Te (P3_121): tuning the volume per atom through the strain along [0001] under uniaxial stress

For Te (P3_121), the volume per atom depends on the strain along [0001] under uniaxial stress. The aim is a volume per atom of 35.188 Å³, within 0.001 Å³. We calculate it with PET-OMat-S in UPET. Calculations are available only at the following settings: -1, -0.5, 0, +0.5 and +1 %.

A first calculation at 0 % yields 35.193 Å³. So far the result is too high. It is known that stretching a crystal usually gives it more volume. The search therefore moves to -1 %. The value there is 35.188 Å³. This lies within the tolerance of the target, so the search ends.